Screening crystals that contain gallium for a target elastic constant C13

One at a time, candidates from 12 crystals that contain gallium are calculated with MACE-MPA-0 in MACE, until one shows an elastic constant C13 of 127 GPa within 3 GPa. The candidates and their formation energy, as found in earlier calculations, are as follows.

| candidate | structure | formation energy (eV/atom) |
|---|---|---|
| Al2GaInO6 | P-6m2 | -2.1459 |
| GaInBi2O6 | R3 | -1.5081 |
| Sr2GaSbO6 | P4/mmm | -2.3350 |
| Ga2Cd3O6 | R3m | -1.4334 |
| GaIn2SbAs2 | P-3m1 | -0.0152 |
| LuGa2InO6 | P-3m1 | -2.4103 |
| GaCuBSe4 | I-4 | -0.2693 |
| Ti2GaCu | I4/mmm | -0.2964 |
| Al4Ga4As3PN4 | R3m | -0.3628 |
| Ga2In3Sb5 | R3m | -0.1223 |
| La2GaCu | P4/mmm | -0.3614 |
| AlGa4As5 | I-4 | -0.3796 |

The choice is guided by a trend seen in earlier results for crystals that contain gallium: those with a higher formation energy mostly show a lower elastic constant C13. The first candidate is La2GaCu, with an elastic constant C13 of 42 GPa. Too low, so LuGa2InO6 is tried next, with a lower formation energy of -2.4103 eV/atom. Its result is 128 GPa. This is the crystal the search was looking for, found after two runs.